Screening crystals of space group R3m for a chosen minimum optical phonon frequency

Goal: find, among 11 crystals of space group R3m, one with a minimum optical phonon frequency of 26.98 cm⁻¹ (±3.00 cm⁻¹). Each candidate is calculated in turn with SevenNet-l3i5 in SevenNet 0.13.0.

Each candidate's bulk modulus, from earlier calculations:

\begin{tabular}{lr}
\hline
candidate & bulk modulus (GPa) \\
\hline
Hf7NbC4 & 137.18 \\
Hf2Nb2CrC5 & 255.68 \\
Co2Ni2RuSi10 & 171.70 \\
GaHgSbSe & 33.76 \\
VWN & 259.99 \\
CoPdSO & 141.58 \\
TiSi4C5 & 175.41 \\
GaCuO2 & 100.91 \\
Zn4CdTe4Se & 42.88 \\
Mo4SeS7 & 67.21 \\
Hg7SeS6 & 48.06 \\
\hline
\end{tabular}

For crystals of space group R3m, previous calculations show bulk modulus and minimum optical phonon frequency mostly rising together: a higher bulk modulus, a higher minimum optical phonon frequency. The choice follows from that.

I started with Hf7NbC4. Its minimum optical phonon frequency comes out as 103.78 cm⁻¹. Since the value is too high, the next candidate is GaHgSbSe, whose bulk modulus is lower (33.76 GPa). Result: 29.98 cm⁻¹. This crystal fits, so the search stops.